Selection from crystals of space group Pmm2 by density

Which of 16 crystals of space group Pmm2 has a density of 9.582 g/cm³, within 0.300 g/cm³? We calculate the density one candidate at a time with PBEsol in VASP. The table lists each candidate with its known mean atomic mass.

| candidate | mean atomic mass (u) |
|---|---|
| Ge2SnPb3C2 | 113.70 |
| Ni2PtSi2Ge | 73.54 |
| BAsC2 | 27.44 |
| Sc2ZrAs2SeS | 63.14 |
| In4SbAsP2 | 89.74 |
| Al5NiAg2 | 51.17 |
| CrNiAs | 61.87 |
| TaNbC2 | 74.47 |
| ZrNiSi2 | 51.52 |
| LiInSi2O6 | 27.39 |
| Ca2TiSnO6 | 34.27 |
| Al3GaAsP3 | 39.81 |
| Nb4Zn3Al6Si3 | 50.87 |
| YSc3Al2N6 | 30.15 |
| MnFe2Ni5Pt4 | 103.37 |
| Zr2HfTaSi4 | 81.78 |

For crystals of space group Pmm2, a higher density has mostly been found together with a higher mean atomic mass, and the selection relies on this.

1. For CrNiAs, the first candidate, the density comes out as 7.942 g/cm³.
2. Since the value lies below the target, we choose TaNbC2, a crystal with a higher mean atomic mass (74.47 u). It returns 10.905 g/cm³.
3. The last two results, joined by a straight line, point to a mean atomic mass of roughly 68.84 u. Ni2PtSi2Ge, with 73.54 u, is nearest among those left and returns 9.438 g/cm³.

After three runs, this crystal is identified as the one sought.